Search over share of S replaced by Te for the lattice parameter a of NbSeS (single layer)

At which share of S replaced by Te does the lattice parameter a of NbSeS (single layer) reach 3.449 Å, within 0.009 Å? Calculations with LDA in GPAW answer this. Values are available at 0, 25, 50, 75 and 100 %. Other settings have no entries.

The first run, at 50 %, gives 3.395 Å. Too low. A single run gives no direction, so we try 100 %. The result is 3.479 Å. A linear estimate places the target at about 82 %. So the next run is at 75 %, which gives 3.433 Å. The results for 75 % and 100 % lie on either side of 3.449 Å. No setting lies between them. Neither result is within the tolerance. The best one is 75 %, which gives 3.433 Å. A straight line gives about 84 % for the target.